Which of the crystals that contain indium has the wanted band gap

So here's the problem: of 10 crystals that contain indium, which one has a band gap of 0.71 eV, to within 0.08 eV? We'll compute the band gap one candidate at a time, with RPBE in VASP. The structures weren't relaxed again. They had been relaxed with PBE before. The table gives the mean atomic mass for each candidate, which we have already.

| candidate | mean atomic mass (u) |
|---|---|
| YScInN3 (Cmmm) | 48 |
| Al2In6SbN7 (Cm) | 60 |
| Sc2InN3 (I4/mmm) | 41 |
| Y2InN3 (I4/mmm) | 56 |
| YAl6InO12 (P1) | 28 |
| AlInCu2O4 (C2/m) | 42 |
| AlIn2AsP2 (Imm2) | 66 |
| InNiCu (P3m1) | 79 |
| Al2InN3 (I4/mmm) | 35 |
| InN (zinc blende) | 64 |

We can lean on what is known for crystals that contain indium. There, those with a higher mean atomic mass have mostly shown a smaller band gap, and this guides the choice.

For the first run we take InN and get 0.00 eV.

The value is below the target, so we move to YScInN3, with its lower mean atomic mass of 48 u. It gives 0.49 eV.

The linear estimate says a mean atomic mass of about 41 u. The best match left is Sc2InN3, with 41 u, and it comes out at 0.62 eV.

Using a straight line through the two latest results, we'd want a mean atomic mass of about 36 u. Among those left, Al2InN3 is nearest at 35 u, and its result is 2.10 eV.

So where does that leave us? Going by the results so far and the rule we used to steer the search, the crystal we want should have a mean atomic mass somewhere between 35 u and 41 u. None of the candidates we haven't tried yet falls in that window. The closest we got was Sc2InN3, at 0.62 eV, so after four runs this is where the search ends without a match.